# LaZn (CsCl type): setting the volume per atom by pressure

The aim is to find the pressure at which the volume per atom of LaZn (CsCl type) reaches 23.4 Å³, to within 0.1 Å³. Calculations with LDA in Quantum ESPRESSO 7.5 are used for this. Only the following settings can be calculated: 0, 2, 4 and 6 GPa.

First run: 24.1 Å³ at 0 GPa.
With the result too high and given that pressure lowers the volume per atom, the search moves to 4 GPa: 22.7 Å³.
A linear estimate from the last two runs puts the target near 2.0 GPa. The closest setting available, 2 GPa, gives 23.4 Å³.
The result is close enough to the target, and no further runs are needed.